**Searching among crystals of space group C2/m for a chosen formation energy**

Among 13 crystals of space group C2/m, we look for one with a formation energy of −0.7745 eV/atom, within 0.0500 eV/atom. The formation energy is calculated for one candidate at a time with vdW-DF-cx in SIESTA. For each of the candidates, the volume per atom is known from previous calculations:

```
candidate,volume per atom (Å³)
HfNb3N4,11.1
Hg2Pb3S5,24.0
GaCuI2Br2,27.9
Hg2Pb3Te5,31.5
NbPt2S6,18.9
Al5InN6,9.2
Hf3TiSe8,23.7
GaCuBr4,24.8
Ba3CdFe2O6,15.8
Hg2Pb3Se5,26.8
SiGePb2,31.2
Al3Ni2Cu3,12.2
Ta2SeS4,19.8
```

The choice of candidates is guided by what earlier results show for crystals of space group C2/m: a larger volume per atom usually comes with a higher formation energy.

First in line is Ba3CdFe2O6, with a result of −2.0871 eV/atom. The result is below the target. Turning to a crystal with a larger volume per atom, we pick Hg2Pb3Te5 (31.5 Å³) and get −0.2735 eV/atom. Joining the last two results with a straight line points to a volume per atom near 27.2 Å³. The closest remaining candidate is Hg2Pb3Se5, at 26.8 Å³, which yields −0.4543 eV/atom. Following a straight line through the latest pair of results gives a volume per atom of about 18.5 Å³. At 18.9 Å³, NbPt2S6 is the closest candidate left, and it gives −0.7709 eV/atom. This is close enough to the target of −0.7745 eV/atom, so this crystal is the one the search was looking for, found after four runs.